The task is to find the pressure at which Li2O (antifluorite) has a minimum direct gap of 8.233 eV. A result within 0.040 eV counts. We use PBE0@PBE in GPAW. Before these calculations, each structure was relaxed with PBEsol. Keep in mind that we cannot pick any setting we like. Runs exist for 0, 2.5, 5 and 10 GPa and nothing else.

The first run is at 0 GPa. It gives 7.795 eV. We started at the extreme setting. The value was too low. So we can only move in one direction, and 2.5 GPa comes next. It gives 8.016 eV.

A linear estimate gives about 5.0 GPa. We pick 5 GPa, the closest available setting. The run gives 8.232 eV. This is close enough to the target of 8.233 eV. We stop here.